You wanted to know which of the 9 crystals of space group Pnma has a density of 5.594 g/cm³, within 0.100 g/cm³. Since the density has to be calculated for one candidate at a time, I ran them one after another with PET-OMat-S+D3(BJ) in UPET.

The mean atomic mass, which did not need calculating, is given for each candidate in the table below.

\begin{tabular}{lr}
\hline
candidate & mean atomic mass (u) \\
\hline
LaScSe3 & 84.16 \\
BaH2 & 46.45 \\
BaCl2 & 69.41 \\
LaYSe3 & 92.95 \\
CaMgSi & 30.82 \\
H4CSN2 & 9.51 \\
Li3NbO4 & 22.22 \\
Sb2Se3 & 96.09 \\
Li3PO4 & 14.47 \\
\hline
\end{tabular}

Among crystals of space group Pnma, a higher mean atomic mass has mostly gone with a higher density in earlier results, which helped decide which candidate to try. My first choice was CaMgSi, and its density turned out to be 2.344 g/cm³. Being too low, the result pointed to a crystal with a higher mean atomic mass. That was Sb2Se3, at 96.09 u, with a result of 6.042 g/cm³. A linear estimate from the last two results gives a mean atomic mass of roughly 88.18 u, so I took LaScSe3, the nearest of those left at 84.16 u, and got 5.580 g/cm³. That makes this crystal the one being looked for, and the search stops here.